To find which of 10 crystals of space group R3m has a minimum direct gap within 0.070 eV of 0.694 eV, I calculated the candidates in turn with PBE+D3(BJ), using Quantum ESPRESSO.

Here are the candidates with their mean atomic mass, which I had beforehand:

```
candidate  mean atomic mass (u)
ZnCdSe2                    83.9
RbNaI2O8                   40.9
InSbSe3                    94.7
Al2PBr                     41.2
Al4SbAs3                   56.8
CdI2                      122.1
Bi2Te2Se                  150.4
GaSe                       74.3
AlInCdS4                   54.6
SnPbAsP                   108.0
```

Among crystals of space group R3m, a higher mean atomic mass has mostly gone with a smaller minimum direct gap in earlier results. I let that steer which candidate to try. The first candidate was Al4SbAs3. Its minimum direct gap is 0.779 eV. Too high. Next I took GaSe, whose mean atomic mass is higher (74.3 u), and got 0.780 eV. This didn't follow the rule: GaSe took me further from the target. Evidently mean atomic mass doesn't decide everything, so I continued. A higher mean atomic mass should lower the result. Candidate InSbSe3 (94.7 u) gives 0.525 eV. Following a straight line through the last two results, the target lies at a mean atomic mass of about 81.2 u. The nearest crystal left is ZnCdSe2 (83.9 u), and its result was 0.687 eV. So this one fits, and I did not need to look further.